Runs with PBE in VASP 6.6.1 are used to find the biaxial strain in the (11-20) plane at which the volume per atom of Y2Sc4InN7 (R3m) equals 13.022 Å³ within 0.030 Å³. Calculations are available only at the following settings: 0, +1, +2 and +3 %.

The search begins at 0 %, with a result of 12.649 Å³. So far the result is too low. It is known that stretching a crystal usually gives it more volume. The search therefore continues with +1 % and obtains 12.838 Å³.

The linear estimate from the last two runs is about +2.0 %. We take +2 %, the nearest setting available, and obtain 13.031 Å³. The result is close enough to the target of 13.022 Å³, and the search stops here.